The task is to find, among 11 crystals of two elements, one with a maximum zone-centre phonon frequency without LO shift within 9.00 cm⁻¹ of 191.05 cm⁻¹. Each candidate requires a separate MACE-MPA-0 calculation in MACE.

Known mean atomic mass of the candidates:

| candidate | structure | mean atomic mass (u) |
|---|---|---|
| Nb5C6 | P6_3/mcm | 49 |
| Ni5Pt | P2/m | 81 |
| AlCu5 | P2/m | 57 |
| TiW4 | C2/m | 157 |
| Si9Sn | R3m | 37 |
| PdS | NiAs type | 69 |
| AlCu | CsCl type | 45 |
| YAl2 | cubic Laves | 48 |
| Pd3Pt2 | C2/m | 142 |
| V7Ni | I4/mmm | 52 |
| FeNi7 | Fm-3m | 58 |

For crystals of two elements, earlier results indicate that the maximum zone-centre phonon frequency without LO shift is mostly lower where the mean atomic mass is higher. The search uses this as a guide.

1. Calculation begins with YAl2, which gives 317.18 cm⁻¹.
2. Too high. Next: Ni5Pt, with a higher mean atomic mass (81 u). Result: 267.96 cm⁻¹.
3. From a straight line through the two latest results, the mean atomic mass sought is about 133 u, so Pd3Pt2, whose mean atomic mass of 142 u is nearest among those remaining, is calculated next. It gives 195.77 cm⁻¹.

The tolerance is met, and this crystal is the one looked for. The search took three runs.